# Search over biaxial strain in the (001) plane for a target static permittivity in GeO2 (rutile)

For GeO2 (rutile), we look for the biaxial strain in the (001) plane that gives a static permittivity of 13.61 within 0.07, using PBEsol calculations in VASP 6.6.1. The setup permits runs at -1, -0.5, 0, +0.5 and +1 %. No intermediate or further settings enter the calculation.

Starting at 0 %, we find 13.94. The result exceeds the target. We test −0.5 % to learn which way the value moves and get 13.63. This lies within the tolerance, and the search ends after two runs.